Finding the strain along [11-20] under uniaxial stress that gives WO3 (P6/mmm) a chosen mean nearest-neighbour distance

The question here is at which strain along [11-20] under uniaxial stress the mean nearest-neighbour distance of WO3 (P6/mmm) reaches 1.890 Å, within 0.001 Å. I answered it with PBEsol calculations in the unnamed plane-wave code. We were limited to runs at -2.4, -1.2, 0, +1.2 and +2.4 %.

At +2.4 %, the first run gives 1.906 Å. So far the result is too high. Since stretching a crystal usually moves its atoms apart, the next setting should be +1.2 %. The run with +1.2 % gives 1.904 Å. The value moved toward the target, but it did not reach it. So I went further, to 0 %. The result is 1.901 Å. The last change helped, but the target is still not met. The next setting, -1.2 %, goes further in the same direction. It gives 1.895 Å. A straight line through the last two runs reaches the target at about -2.2 %. The nearest available setting is -2.4 %. It gives 1.890 Å. The result matches 1.890 Å within the tolerance. So the search stops after five runs.